# The band gap of ZnS (P6_3mc) as a function of thickness of a film with (10-10) faces: locating the target

The question for ZnS (P6_3mc) is at which thickness of a film with (10-10) faces its band gap reaches 1.740 eV, within 0.010 eV. We are answering it with PBEsol+D3 calculations in GPAW 26.7.0. All geometries come from an earlier relaxation with PBE. Runs are only possible at 6.7, 10, 13.3 and 16.7 Å.

Starting from 10 Å, we get 1.851 eV. Since the value is too high and one run can't show the direction, we checked 6.7 Å as well, which gives 2.106 eV.

The last step took us further from the target, so we tried 13.3 Å on the opposite side. The result is 1.773 eV. The last step helped but did not reach the target, so we continued to 16.7 Å. The result is 1.744 eV. With that inside the tolerance, we can stop. The search used four runs altogether.

All runs from this round are collected below, oldest first.

| thickness (Å) | band gap (eV) |
|---|---|
| 10 | 1.851 |
| 6.7 | 2.106 |
| 13.3 | 1.773 |
| 16.7 | 1.744 |